# Tuning the volume per atom of Mg2C3 (Pnnm) by pressure

The question here is which pressure gives Mg2C3 (Pnnm) a volume per atom of 11.7 Å³, within 0.1 Å³. We calculate the volume per atom with r2SCAN+rVV10, using VASP. The calculations are possible at 0, 3, 6 and 12 GPa and at no other setting.

The first run, at 0 GPa, gives 12.4 Å³. So far the result is too high. We know that pressure lowers the volume per atom. This points to 3 GPa, which yields 12.0 Å³. The last two runs suggest, by a straight line, that the target lies at about 5.3 GPa. We therefore run at 6 GPa, the closest available choice, and get 11.7 Å³. With 11.7 Å³ at 6 GPa, the search reaches its target. It needs three runs.